Target longitudinal speed of sound among crystals of space group C2/m

I look among 13 crystals of space group C2/m for one with a longitudinal speed of sound of 5.891 km/s within 0.100 km/s, calculating each candidate in turn with MACE-MPA-0 in MACE. The mean atomic mass of each candidate is already known and is listed below.

| candidate | mean atomic mass (u) |
|---|---|
| HfSiSn2O8 | 48 |
| Mg3Zn2O5 | 28 |
| Mg4HfSnO8 | 37 |
| Co3Ir2Si10 | 56 |
| Co3Pd2Si10 | 45 |
| Fe3CoNi8 | 58 |
| BaSr2Ca15 | 51 |
| Ca6Ge2SO | 43 |
| NiCu6 | 63 |
| Mg6Si2SO | 25 |
| Sc4GeO8 | 29 |
| CuAu5Sn6 | 147 |
| Ba2Cu2O3 | 64 |

I chose candidates with this in mind: among crystals of space group C2/m, earlier results show that the longitudinal speed of sound is mostly lower where the mean atomic mass is higher.

Starting with Ca6Ge2SO, I obtain a longitudinal speed of sound of 5.040 km/s. The last result falls short, so I turn to Mg6Si2SO, whose mean atomic mass of 25 u is lower. This gives 5.895 km/s. It matches the target of 5.891 km/s, so the search ends with this crystal.